**Workflow record: density of TiMoSi2 (Pmm2) controlled by biaxial strain in the (001) plane**

For TiMoSi2 (Pmm2), the biaxial strain in the (001) plane was sought at which the density equalled 5.650 g/cm³ to within 0.007 g/cm³. The runs used r2SCAN in VASP. Runs were possible only at the following settings: -1.5, -0.75, 0, +0.75 and +1.5 %.

The search began at -1.5 %, which gave 5.782 g/cm³. The run left the value too high. As stretching a crystal usually lowers its density, the setting was moved to 0 %, and the result was 5.721 g/cm³. A straight line through the last two runs reached the target at about +1.75 %. The nearest setting available was +1.5 %, which gave 5.645 g/cm³. With the result within the tolerance around the target of 5.650 g/cm³, the search was complete after three runs.